A crystal of required band gap, sought among crystals that contain germanium

Among 10 crystals that contain germanium, one is sought whose band gap lies within 0.09 eV of 2.03 eV. The band gap is obtained candidate by candidate from LDA calculations in SIESTA. The geometries were taken from an earlier relaxation with PBEsol. The candidates and their known mean atomic masses are listed here.

| candidate | mean atomic mass (u) |
|---|---|
| ZnGeO3 (C2/m) | 37.2 |
| Co2Ni2SiGe (P-6m2) | 56.0 |
| GeO2 (P6_222) | 34.9 |
| HfSi2Ge3N8 (Pm) | 40.3 |
| V6GePb (P-6m2) | 73.2 |
| GeB12C2 (Cm) | 15.1 |
| Ti3Co3SiGe2 (P-62m) | 54.9 |
| SiGe5N8 (R-3m) | 35.9 |
| Si7Ge3 (R3m) | 41.4 |
| Si2Ge3SnAs8 (Pm) | 70.9 |

For crystals that contain germanium, earlier calculations indicate that the band gap is mostly smaller where the mean atomic mass is higher. The selection of candidates follows this trend. For GeO2, the first candidate, the band gap comes out at 2.72 eV. With the result above the target, Si7Ge3 follows, having a mean atomic mass of 41.4 u, which is higher. Its result is 0.31 eV. Linear estimation from the last two results points to a mean atomic mass near 36.8 u. ZnGeO3, whose mean atomic mass is 37.2 u, is the closest left, and it gives 1.58 eV. The straight line through the two most recent results meets the target at a mean atomic mass of about 35.7 u. Nearest of the rest is SiGe5N8, at 35.9 u, with a result of 2.02 eV. With the target of 2.03 eV met within the tolerance, the search ends here, after four runs, with this crystal.